Finding the biaxial strain in the (001) plane that gives Si3Sn (P-4m2) the strain normal to the plane we want

We now use GPAW 26.7.0 and PBE to find out at what biaxial strain in the (001) plane the strain normal to the plane of Si3Sn (P-4m2) comes to 1.3 %, allowing a tolerance of 0.1 %. Only the following settings are available for the runs: -1.6, -0.8, +0.8 and +1.6 %.

Starting at -0.8 %, we obtain 0.6 %.
With the value currently too low, we can use the fact that a crystal that is stretched in a plane usually gets thinner across it. This points us to -1.6 %, which gives 1.3 %.
This lies within the tolerance, so the search is finished after two runs.